To find which of 11 crystals of space group R3 reaches a band gap of 3.28 eV to within 0.07 eV, candidates were calculated in turn using AM05 as implemented in SIESTA. Before the calculations, the structures were relaxed with r2SCAN.

For all candidates, the mean atomic mass is known beforehand, as shown below.

| candidate | mean atomic mass (u) |
|---|---|
| Ga5BN6 | 37.0 |
| AlGa5N6 | 38.3 |
| Sc2GaInO6 | 37.0 |
| Si3Sn3N8 | 39.5 |
| Hf3Si3N8 | 52.3 |
| ScGa5N6 | 39.8 |
| AlGa2InO6 | 37.7 |
| Ga5InN6 | 45.6 |
| Al3GaO6 | 24.7 |
| AlGa3O6 | 33.2 |
| Si3Ge3N8 | 29.6 |

Among crystals of space group R3, a higher mean atomic mass has in earlier results mostly gone with a smaller band gap, which served as a guide in choosing the next candidate. For Al3GaO6, the first crystal calculated, the band gap is 4.85 eV. This is too high, so a crystal with a higher mean atomic mass is taken next: Ga5BN6, with a mean atomic mass of 37.0 u. It gives 2.45 eV. From the last two results, a linear estimate points to a mean atomic mass of about 32.7 u. Among the crystals not yet calculated, AlGa3O6 lies nearest, at 33.2 u, and gives 3.30 eV. This crystal is therefore the one that was sought, and the search ended there.